r2SCAN calculations in VASP are used to find the pressure at which Sc2TaNbO8 (Pnc2) has a mean nearest-neighbour distance of 1.945 Å, to within 0.001 Å. Only the settings 0, 4, 8, 12 and 16 GPa are open for runs.

Initial setting 0 GPa gives 1.967 Å. The value so far is too high. Since pressure usually brings the atoms closer together, the next setting is 8 GPa, which gives 1.952 Å.

The last two points put the target near 11.7 GPa on a straight line. Run at 12 GPa, the nearest available, gives 1.945 Å. That is near enough to 1.945 Å, so the search ends after three runs.